# What biaxial strain in the (0001) plane gives Ga7As3P4 (R3) the minimum direct gap we are after

We set out to find which biaxial strain in the (0001) plane gives Ga7As3P4 (R3) a minimum direct gap of 1.249 eV, within 0.010 eV, by calculating with PBEsol in VASP. The choice is limited, as the calculations can be carried out only at -0.5, 0, +0.5 and +1 %.

A first calculation at 0 % comes out at 1.211 eV.

The result lies below the target. To learn which way to move, we need a second point, so the next run is at +0.5 %. It comes out at 1.114 eV.

That was the wrong direction, so the next run is on the other side, at -0.5 %, and gives 1.250 eV.

Close enough to the target of 1.249 eV, that result ends the search.

If we interpolate between the runs, the setting for exactly 1.249 eV is about -0.487 %.